Among 13 crystals of space group C2/m, one is sought whose maximum zone-centre phonon frequency without LO shift is 301.10 cm⁻¹ within 20.00 cm⁻¹. Calculations with PET-OMAD-S in UPET are run on one candidate after another. For reference, the table below gives the bulk modulus of the candidates, taken from earlier calculations.

```
candidate   bulk modulus (GPa)
Pb6Te3Se2S                  46
NbMoSi4                    178
Zr3Ti2VC6                  242
Al3Sn                       63
TiTa2VC4                   282
Ge4C                        92
Hf3Ti2MoN6                 272
Zn4TeSe2S                   68
YAg2PS4                     77
Y6ScAlN8                   172
Zr5Nb2N7                   252
Ta6SiC5                    270
GaAlSb2                     57
```

The choice is guided by earlier results for crystals of space group C2/m. There, crystals with a higher bulk modulus mostly had a higher maximum zone-centre phonon frequency without LO shift. For Zr3Ti2VC6, the first candidate, the calculation gives 697.62 cm⁻¹. The result is too high. We move to GaAlSb2, whose bulk modulus is lower at 57 GPa, and get 259.17 cm⁻¹. The linear estimate is a bulk modulus of about 75 GPa. YAg2PS4, whose bulk modulus is 77 GPa, comes nearest and gives 296.53 cm⁻¹. That fits the target of 301.10 cm⁻¹. The crystal is found after three runs.